Finding the strain along [110] under uniaxial stress at which TiO2 (I4_1/amd) reaches a set mean nearest-neighbour distance

Goal: a mean nearest-neighbour distance of 1.9223 Å for TiO2 (I4_1/amd), within 0.0006 Å, by adjusting the strain along [110] under uniaxial stress. All runs use Buckingham in LAMMPS 22 Jul 2025. Runs are possible at -2, -1, 0, +1 and +2 %, and at no settings outside this list.

My first run is at 0 % and gives 1.9275 Å. The value so far is too high. Since stretching a crystal usually moves its atoms apart, I moved to −2 %, which gave 1.9221 Å. The search is complete after two runs, as the result falls within the tolerance.